Selecting among crystals of space group Pmmm by transverse speed of sound

Among 11 crystals of space group Pmmm, we look for one with a transverse speed of sound of 1.804 km/s, to within 0.100 km/s. Candidates are calculated one after another with PBEsol in the unnamed plane-wave code.

Earlier calculations give the mean nearest-neighbour distance of each candidate:

| candidate | mean nearest-neighbour distance (Å) |
|---|---|
| AlFeNiIr | 2.56 |
| Zn2NiCu | 2.52 |
| Al4NiIr2Ru | 2.55 |
| Sc3AlN4 | 2.16 |
| Sr2MnAlO5F | 2.03 |
| Co2Cu2AgAuSn2 | 2.64 |
| TiIrSi2 | 2.60 |
| NiCuPd4Sn2 | 2.68 |
| HfTa3C4 | 2.22 |
| Sc3InN4 | 2.23 |
| Ag3Pt | 2.80 |

Guide for the search: in earlier results for crystals of space group Pmmm, a larger mean nearest-neighbour distance mostly came with a lower transverse speed of sound.

The first candidate is NiCuPd4Sn2, with a transverse speed of sound of 2.346 km/s. The value exceeds the target. A crystal with a larger mean nearest-neighbour distance is next, Ag3Pt with 2.80 Å, and it gives 1.824 km/s. This crystal is the one sought, and the search ends.